In this exercise we ask at which strain along [010] under uniaxial stress the mean nearest-neighbour distance of Ba3ZrTi2O9 (Pmm2) reaches 2.1114 Å, within 0.0006 Å. We answer the question with PBEsol calculations in VASP 6.6.1. You are limited to the settings -2.4, -1.6, -0.8 and 0 %, and no runs can be made at values in between.

The first calculation, at 0 %, yields 2.1132 Å.

Our current result is too high, and we know that stretching a crystal usually moves its atoms apart. This tells us which side of the range to search, and the next run, with -1.6 %, gives 2.1072 Å.

The linear estimate based on the last two runs is about -0.48 %. Since -0.8 % is the nearest setting we have, we run there and find 2.1102 Å.

No available setting meets the target of 2.1114 Å. It lies between the results for the neighbouring settings -0.8 % and 0 %, yet both miss it by more than the tolerance allows. Of these, -0.8 % comes closest with 2.1102 Å, while linear interpolation between them places the target at roughly -0.48 %.

Here are all the runs from this section, listed in the order they were carried out.

```
strain (%),mean nearest-neighbour distance (Å)
0,2.1132
-1.6,2.1072
-0.8,2.1102
```